**Finding the biaxial strain in the (001) plane that gives GaCuO2 (Cmc2_1) a target volume per atom**

At which biaxial strain in the (001) plane does the volume per atom of GaCuO2 (Cmc2_1) come to 12.18 Å³, within 0.01 Å³? We answer this with rev-vdW-DF2 calculations in VASP 6.6.1. Runs are available at -1.5, -0.75, 0, +0.75 and +1.5 % and at no other setting.

The first run, at 0 %, gives 12.12 Å³.

It is known that stretching a crystal usually gives it more volume. As the present result is too low, the search continues with +0.75 % and finds 12.15 Å³.

The last two runs define a straight line that hits the target at about +1.50 %. We calculate at the nearest available setting, +1.5 %, which gives 12.18 Å³.

The result lies within the tolerance, which ends the search after three runs.